Using UPET with PET-OMat-S, 14 crystals that contain tantalum are screened one at a time for a Young's modulus of 253 GPa, within 10 GPa. Earlier calculations give the mean nearest-neighbour distance for every candidate, as listed below.

```
candidate          mean nearest-neighbour distance (Å)
ZrHfTaNbO8 (Cmm2)                                2.049
TaNb (P4/nmm)                                    2.872
TiTaCu2 (Pmmm)                                   2.702
TiTaCo6 (P-6m2)                                  2.494
TaV4RuO12 (Cmmm)                                 1.952
Ta2Co9Mo (R-3m)                                  2.492
Ta4Cr3WN8 (P-6m2)                                2.131
TaNb3N4 (Pm)                                     2.070
TaVSe8 (P422)                                    2.593
Ti2Ta2VN5 (P-6m2)                                2.152
TaVTe4Se4 (P2)                                   2.706
Ti3TaMn4 (Fmmm)                                  2.594
Ta2AlCu (Pmmm)                                   2.776
ZrTa2Co8Ir (Cm)                                  2.564
```

Guided by earlier results for crystals that contain tantalum, where a larger mean nearest-neighbour distance mostly came with a lower Young's modulus, the search picks candidates accordingly. A first calculation for ZrHfTaNbO8 returns 206 GPa. With the result too low, the search moves to TaV4RuO12, whose mean nearest-neighbour distance is 1.952 Å, a smaller value. It yields 251 GPa. TaV4RuO12 meets the target with 251 GPa, after two runs.